## Matching a wanted maximum zone-centre phonon frequency without LO shift with one of the crystals of three elements

Suppose we need a maximum zone-centre phonon frequency without LO shift of 682 cm⁻¹, within 20 cm⁻¹, and have 16 crystals of three elements to choose from. Using PET-MAD-S 1.6 in UPET, we calculate the maximum zone-centre phonon frequency without LO shift of one candidate after another.

Here is the bulk modulus of each candidate, as found in earlier calculations.

| candidate | structure | bulk modulus (GPa) |
|---|---|---|
| HfSi2C3 | P3m1 | 183.2 |
| TaWGe4 | P4/mmm | 154.4 |
| Al3SbAs2 | I-4m2 | 61.3 |
| AlWC2 | P3m1 | 158.5 |
| Hg5TeS4 | I-4m2 | 50.5 |
| TiNbSi4 | Amm2 | 139.8 |
| Ti2Nb3N5 | C2/m | 273.4 |
| Zn5Cd3S8 | P3m1 | 67.4 |
| Ga5SbAs6 | P31m | 54.4 |
| CsLi2Cl3 | Cmcm | 12.2 |
| SrHfBr2 | P-3m1 | 36.0 |
| Zr4VC5 | R-3m | 217.0 |
| ZrV3Rh12 | Im-3m | 231.0 |
| Pb5SeS4 | C2/m | 54.5 |
| Ca4SnBi | P4mm | 29.7 |
| Si3Ge3P8 | C2 | 65.0 |

In earlier results for crystals of three elements, the maximum zone-centre phonon frequency without LO shift mostly rises with the bulk modulus, so a higher bulk modulus points to a higher maximum zone-centre phonon frequency without LO shift. This guides our choice. Candidate one is Ca4SnBi, and its maximum zone-centre phonon frequency without LO shift is 210 cm⁻¹. Since the value is too low, the next candidate has a higher bulk modulus: Zr4VC5 with 217.0 GPa, giving 680 cm⁻¹. That is close enough to the target of 682 cm⁻¹, so this crystal is the answer.